Volume per atom of LiBr (rock salt) as a function of pressure

The aim is to find the pressure at which LiBr (rock salt) has a volume per atom of 19.9 Å³ to within 0.2 Å³. Each run is a PW91 calculation in Quantum ESPRESSO 7.5. The accessible settings are limited to 0, 1.5, 3 and 6 GPa.

At 0 GPa, the first calculation yields 20.9 Å³. The search moves to 3 GPa, because the value is too high and pressure lowers the volume per atom. The result there is 19.0 Å³. A straight line through the last two runs reaches the target at about 1.6 GPa. The nearest available setting is 1.5 GPa, which gives 19.8 Å³. The tolerance is met, and the search concludes.